This workflow looks for the biaxial strain in its plane that brings the mean nearest-neighbour distance of ScAlCl6 (single layer) to 2.368 Å, allowing a deviation of 0.001 Å, and answers the question with r2SCAN calculations in VASP 6.6.1. No runs can be made between the listed settings, which are 0, +0.75, +1.5 and +3 %.

The first run, at 0 %, gives 2.352 Å. The value obtained so far is too low. Because stretching a crystal usually moves its atoms apart, the search moves to +0.75 %, which gives 2.355 Å.

The direction of the last step was right but its size was too small, so +3 % is tried next and gives 2.368 Å. The value is close enough to the target, and the workflow ends the search at this point.